Target: an elastic constant C44 of 40.71 GPa, within 2.00 GPa. The candidates are 10 crystals of three elements. We run MACE-MPA-0+D3(BJ) calculations in MACE, one crystal after another. We already have formation energies for all candidates from earlier calculations. They are listed below.

<table>
<tr><th>candidate</th><th>formation energy (eV/atom)</th></tr>
<tr><td>InBi3S6 (R3m)</td><td>-0.527</td></tr>
<tr><td>SrCa2S3 (P-3m1)</td><td>-2.322</td></tr>
<tr><td>Sr3ZnO4 (Pm-3m)</td><td>-2.472</td></tr>
<tr><td>BaTiO3 (cubic perovskite)</td><td>-3.314</td></tr>
<tr><td>Zn5TeC2 (P-62m)</td><td>0.449</td></tr>
<tr><td>Al2SeS (R3m)</td><td>-0.767</td></tr>
<tr><td>GaAlSb2 (P-4m2)</td><td>-0.103</td></tr>
<tr><td>Mg3Zn2Se5 (I4/mmm)</td><td>-0.980</td></tr>
<tr><td>Al2SbAs (R3m)</td><td>-0.223</td></tr>
<tr><td>BiAsTe2 (P3m1)</td><td>-0.098</td></tr>
</table>

For crystals of three elements, earlier results link formation energy and elastic constant C44. As the formation energy rises, the elastic constant C44 usually falls. The choice follows that link.

We start with InBi3S6. The result is 14.58 GPa.

This is too low. So we pick a crystal with a lower formation energy: Mg3Zn2Se5, at -0.980 eV/atom. It gives 41.12 GPa.

This is the crystal the search was after. It took two runs to find it.